The task is to find, among 14 crystals of space group P-4 that contain oxygen, one whose band gap equals 2.831 eV within 0.100 eV. Calculations with PBEsol in VASP are done one candidate at a time.

Each candidate's formation energy is available from earlier calculations. These values appear in the table that follows.

```
candidate       formation energy (eV/atom)
Sr4MgCdSi4O14                       -2.922
SrCa3Ti2Pb2O12                      -2.484
La2Y2Sc3AlO12                       -3.500
MgZn8SnO10                          -1.542
TaNb2PO10                           -2.602
Si3GeO8                             -2.579
V2WMoO10                            -2.199
TaNb2BiO10                          -2.180
LaSc2Al2Bi3O12                      -2.582
La3Sc2Al2BiO12                      -3.210
Sr3CaTi2Pb2O12                      -2.505
La2Y2ScAl3O12                       -3.450
Sr3CaHf2Sn2O12                      -2.925
SrCa3Hf2Sn2O12                      -2.903
```

The choice is guided by a trend. For crystals of space group P-4 that contain oxygen, those with a higher formation energy mostly show a smaller band gap. We begin with Sr3CaHf2Sn2O12. The result is 4.110 eV. Too high. We move to a higher formation energy and select SrCa3Ti2Pb2O12, with -2.484 eV/atom. There the value is 1.699 eV. Drawing a straight line through the last two points, we expect the target at a formation energy of roughly -2.691 eV/atom. We take TaNb2PO10 (-2.602 eV/atom), the nearest remaining. The result is 2.856 eV. The search is complete after three runs. This is the crystal sought.